We look for the strain along [001] under uniaxial stress that brings the density of SiGe2SnO8 (Immm) to 5.866 g/cm³, with a tolerance of 0.009 g/cm³. Each run uses rigid-ion Morse in LAMMPS 22 Jul 2025. For this task, you pick your runs from 0, +1.5, +3 and +4.5 % and from nothing else.

At +4.5 %, the first calculation yields 5.753 g/cm³.

The current value is too low. From physics we know that stretching a crystal usually lowers its density, so +1.5 % is the sensible next choice. It yields 5.870 g/cm³.

With this result the search is complete.

The interpolated setting for exactly 5.866 g/cm³ is about +1.60 %.